The aim of this part was to find the share of Sn replaced by Pb at which the density of states near the Fermi level of Sn (I4_1/amd) reached 0.459 states/eV per atom, within 0.004 states/eV per atom. To answer this, calculations were run with MGGAC in VASP. All crystals had first been relaxed with r2SCAN, and these structures were then used for the calculations. For this question, the available settings were 0, 25, 50, 75 and 100 %, and each run used one of these values.

A first run was made at 100 %. It gave 0.561 states/eV per atom. Since the first run had been at the end of the available settings and its value was too high, the remaining candidates all lay on one side. Running 75 % next gave 0.518 states/eV per atom. A straight line through the last two runs reached the target at about 41 %. The nearest available setting was 50 %, which gave 0.512 states/eV per atom. The last step had not gone far enough, although the direction was correct. The next run, at 25 %, gave 0.467 states/eV per atom. The direction was right but the step was too small. A run further on, at 0 %, gave 0.458 states/eV per atom. This was within the tolerance of the target, so the search ended. Interpolating between the runs, exactly 0.459 states/eV per atom would have been reached at about 2.8 %.